We seek the biaxial strain in the (001) plane at which Ga3AlN4 (P-43m) has a density of 5.46 g/cm³, to within 0.01 g/cm³. The answer comes from PET-MAD-S 1.6+D3(BJ) calculations run in UPET. No settings other than -0.8, 0, +0.8 and +1.6 % can be run.

At -0.8 %, the first calculation gives 5.54 g/cm³. So far the value is too high. The relevant fact is that stretching a crystal usually lowers its density. Accordingly, 0 % is tried next. Its result is 5.50 g/cm³. A linear estimate based on the two most recent runs gives about +0.80 %. The nearest setting available is +0.8 %, and the result there is 5.46 g/cm³. This meets the target of 5.46 g/cm³ within the tolerance. Three runs were needed in total.